Which of the crystals that contain cadmium has the maximum zone-centre phonon frequency without LO shift we want

Which of 8 crystals that contain cadmium has a maximum zone-centre phonon frequency without LO shift of 150.67 cm⁻¹, to within 5.00 cm⁻¹? To find out, the maximum zone-centre phonon frequency without LO shift is calculated for one candidate at a time with r2SCAN in the unnamed plane-wave code. The mean nearest-neighbour distance of every candidate is known from earlier calculations and is listed here.

```json
[
  {"candidate": "CdPbP2", "structure": "I-42d", "mean nearest-neighbour distance (Å)": 2.5889},
  {"candidate": "Mg2Zn2CdTe5", "structure": "I-4m2", "mean nearest-neighbour distance (Å)": 2.7222},
  {"candidate": "Cd5Se4S", "structure": "R3m", "mean nearest-neighbour distance (Å)": 2.6206},
  {"candidate": "Cd4SeS3", "structure": "P-43m", "mean nearest-neighbour distance (Å)": 2.5630},
  {"candidate": "ZnCd2Te3", "structure": "P3m1", "mean nearest-neighbour distance (Å)": 2.7426},
  {"candidate": "ZnCd3Se2S2", "structure": "Cmm2", "mean nearest-neighbour distance (Å)": 2.4618},
  {"candidate": "Cd2BiCl", "structure": "R3m", "mean nearest-neighbour distance (Å)": 2.8201},
  {"candidate": "Cd5Te2Se2S", "structure": "R3m", "mean nearest-neighbour distance (Å)": 2.6608}
]
```

For crystals that contain cadmium, past results indicate that the mean nearest-neighbour distance and the maximum zone-centre phonon frequency without LO shift tend to move in opposite directions. A larger mean nearest-neighbour distance therefore points to a lower maximum zone-centre phonon frequency without LO shift, which informs the next choice.

First up is Cd4SeS3: its maximum zone-centre phonon frequency without LO shift comes out at 276.01 cm⁻¹.

Since the value is above the target, a crystal with a larger mean nearest-neighbour distance comes next. ZnCd2Te3, whose mean nearest-neighbour distance is 2.7426 Å, yields 178.35 cm⁻¹.

From the last two results, the linear estimate is a mean nearest-neighbour distance of about 2.7935 Å. Cd2BiCl comes nearest among those not yet tried, with 2.8201 Å, and gives 151.90 cm⁻¹.

With that result, the search has found its crystal, after three runs.